# Which of the crystals that contain chlorine has the wanted band gap

This search looks among 11 crystals that contain chlorine for one with a band gap of 9.52 eV, within 0.30 eV. Candidates are calculated one by one with GLLB-SC in GPAW. The structures used here were relaxed with r2SCAN+D3(BJ) before these calculations were made. The table below gives the mean atomic mass of each candidate, which is already known.

```
candidate   structure  mean atomic mass (u)
CdCl2            R-3m                    61
PCl3             P6_3                    34
Zn3CdCl8         R-3m                    49
ScCl3             R-3                    38
MgCl2            R-3m                    32
BiTeCl         P6_3mc                   124
BeBrCl           Ima2                    41
Bi4S4ICl3          Pm                   100
AsCl3      P2_12_12_1                    45
TeCl2          rutile                    66
ZnCd2Cl6        P-3m1                    56
```

For crystals that contain chlorine, earlier results link the mean atomic mass and the band gap. A higher mean atomic mass mostly means a smaller band gap. The choice of candidates follows this rule.

We start with BiTeCl, which gives 2.19 eV.

This is under the target. Next is BeBrCl, with a lower mean atomic mass of 41 u. The result is 9.41 eV.

This crystal is the one we looked for. The search ends here.